Out of 14 crystals of three elements, we look for a crystal whose band gap comes to 2.700 eV, allowing 0.100 eV. Its band gap is computed candidate by candidate with PBEsol+D3 in PySCF. Before these calculations, the crystal structures had been relaxed with a different method, namely r2SCAN. For each candidate, the mean atomic mass is known in advance, as shown in the following table.

\begin{tabular}{lrr}
\hline
candidate & structure & mean atomic mass (u) \\
\hline
Cs2TeCl6 & Fm-3m & 67.35 \\
Li4Cl3F & Pm-3m & 19.14 \\
Mg3ZnS4 & P-43m & 33.32 \\
Sr2AuP & Heusler & 100.80 \\
AgAsO3 & R3m & 46.16 \\
Hg3Se2S & P3m1 & 131.96 \\
CaLiN & Pnma & 20.34 \\
Mg3ZnTe4 & P-43m & 81.09 \\
KGeI3 & cubic perovskite & 98.49 \\
CsGeI3 & cubic perovskite & 117.25 \\
AlCuTe2 & I-42d & 86.43 \\
Rb3SbBr6 & Fm-3m & 85.76 \\
Ba2AuP & Heusler & 125.65 \\
RbGeI3 & cubic perovskite & 107.76 \\
\hline
\end{tabular}

Earlier results for crystals of three elements show that those with a higher mean atomic mass mostly have a smaller band gap. This trend guides the choice of which candidate to try next.

The search begins with Li4Cl3F, which yields 5.931 eV. That result is too high, so a crystal with a higher mean atomic mass comes next: KGeI3, whose mean atomic mass is 98.49 u. It gives 0.329 eV. The linear estimate based on the two most recent results is a mean atomic mass of about 64.91 u. Cs2TeCl6 comes closest among the remaining crystals, at 67.35 u, and gives 2.626 eV. With that, the search is over, since this crystal matches the target within the tolerance after three runs.